The strain along [110] under uniaxial stress that gives CaSn3 (Cu3Au type) a chosen density

The task is to find a strain along [110] under uniaxial stress for CaSn3 (Cu3Au type). At that strain along [110] under uniaxial stress, the density should be 6.17 g/cm³, within 0.01 g/cm³. Calculations with r2SCAN in VASP 6.6.1 answer this. The settings at which a calculation may be performed are restricted to -2, -1, 0, +1 and +2 %.

The first result is 6.11 g/cm³. It comes from the run at +2 %. So far the result was too low. It is known that stretching a crystal usually lowers its density. That pointed to 0 % as the next setting. The run gave 6.17 g/cm³. This is within the tolerance. The search ends here.